**Locating the pressure at which TiH (P4_2/mmc) attains a given lattice parameter c**

At which pressure does the lattice parameter c of TiH (P4_2/mmc) come to 4.5388 Å, within 0.0040 Å? This was determined from PBE calculations performed in VASP 6.6.1. Runs are available at 0, 2.5, 5, 7.5 and 10 GPa and at no other settings.

The first run was performed at 0 GPa and gave 4.5979 Å.

The current result was too high, and given that pressure usually shortens the lattice parameters, the appropriate next setting was 2.5 GPa. This run returned 4.5765 Å.

A linear estimate based on the last two runs places the target near 6.9 GPa. We therefore calculated at 7.5 GPa, the closest available setting, and obtained 4.5390 Å.

With this value inside the tolerance, the search was concluded.